Screening of sheets that contain hafnium for a given ionisation energy

We sought the crystal among 10 sheets that contain hafnium whose ionisation energy is 6.036 eV, within 0.040 eV. The ionisation energy was calculated for one candidate at a time with PBE+D3(BJ) in GPAW. Previous calculations give the band gap of all candidates. They are summarised in the table that follows.

\begin{tabular}{lrr}
\hline
candidate & form & band gap (eV) \\
\hline
LiHf2CuSe5 & 2 layers & 0.34 \\
Zr2Hf3S10 & single layer & 1.12 \\
HfSn3Se8 & 3 layers & 0.29 \\
Hf4Se3S5 & 3 layers & 0.72 \\
HfSn3S8 & 2 layers & 0.81 \\
Zr3HfSe8 & single layer & 0.87 \\
Hf3TiSe7S & single layer & 0.38 \\
HfS3 & single layer & 1.05 \\
ZrHfTiSe6 & single layer & 0.00 \\
ZrHf4Se10 & single layer & 0.46 \\
\hline
\end{tabular}

Among sheets that contain hafnium, a larger band gap mostly goes with a higher ionisation energy, according to earlier results. We use this to guide the search.

1. For the first candidate, LiHf2CuSe5, the ionisation energy came out as 4.576 eV.
2. With the result below the target, we turned to Zr2Hf3S10, whose band gap of 1.12 eV is larger. It yielded 6.367 eV.
3. The last two results define a straight line that reaches the target at a band gap of about 0.98 eV. The nearest remaining candidate, HfS3 with 1.05 eV, gave 5.903 eV.

After three runs, no candidate met the search criterion. The values obtained, together with the selection rule, place the band gap of the sought crystal between 1.05 eV and 1.12 eV. No remaining untested crystal has a band gap in that range. The nearest value, 5.903 eV, was obtained for HfS3.